Crystals that contain thallium: locating a crystal by its volume per atom

Question: which of 12 crystals that contain thallium has a volume per atom of 14.64 Å³, within 1.00 Å³? Volume per atom was calculated one candidate at a time with r2SCAN+rVV10 in VASP.

The table lists the candidates and their mean atomic mass, which is known in advance.

```
candidate    structure  mean atomic mass (u)
TlBiSe2           R-3m                 142.8
TlSb2P3          P-6m2                  90.1
TlCu7O4           P2/m                  59.4
NaTlSe2           R-3m                  96.3
TlI               Cmcm                 165.6
NaTlGeF6         F-43m                  46.0
TlI          rock salt                 165.6
TlMo2BiO6         Pmm2                  70.1
ErTl3       Cu3Au type                 195.1
TlGeTe3          P-31m                 132.0
NbTl3P2Cl2        Fmm2                 104.9
NaTlO2            R-3m                  64.8
```

Previous results for crystals that contain thallium say that a higher mean atomic mass mostly means a larger volume per atom, at least within this group. The search relies on that.

The calculated volume per atom of TlI (Cmcm), the first candidate, is 38.51 Å³. Since the value is too high, a lower mean atomic mass is needed. NaTlGeF6, with 46.0 u, gives 15.24 Å³. That is close enough to 14.64 Å³ to be within the tolerance, so this crystal is the one sought.